# Locating the biaxial strain in the (010) plane at which MgSiO3 (P2_1/c) attains a target volume per atom

Calculations with SevenNet-l3i5 (SevenNet) are used to find the biaxial strain in the (010) plane that brings the volume per atom of MgSiO3 (P2_1/c) to 10.972 Å³, within 0.020 Å³. Calculations are available only at the following settings: -1.6, -0.8, 0, +0.8 and +1.6 %.

At -0.8 %, the initial calculation yields 10.678 Å³.

The result so far is too low. Given that stretching a crystal usually gives it more volume, +0.8 % is chosen next and yields 10.903 Å³.

The linear estimate is +1.29 %. The nearest setting, +1.6 %, is calculated next and gives 11.021 Å³.

The search terminates with no qualifying setting. Between the neighbouring settings +0.8 % and +1.6 % the result crosses the target of 10.972 Å³, but both values miss it by more than the tolerance. +1.6 % comes closest with 11.021 Å³, and linear interpolation locates the target at roughly +1.27 %.